In this exercise we ask at which pressure the band gap of SrSnO3 (cubic perovskite) reaches 3.983 eV, within 0.050 eV. We answer it with G0W0@PBE calculations in ABINIT. A relaxation with PBEsol provided the crystal structures for these calculations. Only the settings 0, 2.5, 5 and 10 GPa are open to us, so we work with these.

We start at 0 GPa. The result is 3.046 eV. We began at one end of the range and got a value below the target. The search can only continue in one direction now. Trying 5 GPa gives 3.542 eV. A linear estimate from the last two runs puts the target at roughly 9.4 GPa. The nearest setting we can use is 10 GPa, which gives 3.982 eV. That is close enough to the target of 3.983 eV, and we can stop.